For LuAuSi (P-6m2), the strain along [0001] under uniaxial stress is sought that gives a volume per atom of 19.252 Å³ to within 0.010 Å³. Each setting is evaluated with r2SCAN in GPAW. Runs can be carried out at 0, +0.75, +1.5 and +2.25 %, and at no other settings.

Starting at 0 %, the calculation returns 19.090 Å³.

As the result is too low and stretching a crystal usually gives it more volume, the search moves to +1.5 %. That run gives 19.254 Å³.

That value is acceptable, and the search is complete.

By interpolation between the runs, the value of exactly 19.252 Å³ corresponds to about +1.482 %.